Among 10 crystals that contain thorium, the crystal with an elastic constant C33 of 387.8 GPa, within 6.0 GPa, was searched for by calculating candidates individually with PBEsol in the unnamed plane-wave code. The mean nearest-neighbour distance of each candidate, as obtained in earlier calculations, appears in the table below.

| candidate | mean nearest-neighbour distance (Å) |
|---|---|
| Th2GaH4 (I4/mcm) | 2.1954 |
| ThRb2F6 (P-62m) | 2.4314 |
| ThGaSi (I-4m2) | 2.6483 |
| ThCo2H2 (P6/mmm) | 1.9306 |
| ThMn2Ge2 (I4/mmm) | 2.5473 |
| Th2PIO2 (P4mm) | 2.6015 |
| ThOs2Ge2 (I4/mmm) | 2.6149 |
| ThSiO4 (I4_1/amd) | 1.7634 |
| ThCd3 (P6_3/mmc) | 3.0788 |
| ThSbTe (P4/nmm) | 3.1816 |

The selection relied on a trend seen in earlier results for crystals that contain thorium, in which a larger mean nearest-neighbour distance usually accompanies a lower elastic constant C33.

The search started with ThSbTe, yielding 124.4 GPa. With the result below the target, the search moved to ThCo2H2, whose mean nearest-neighbour distance is smaller at 1.9306 Å, and obtained 224.9 GPa. To raise the value, a candidate with a smaller mean nearest-neighbour distance was selected. ThSiO4, with 1.7634 Å, gave 390.5 GPa. This crystal thus satisfies the target of 387.8 GPa and concludes the search.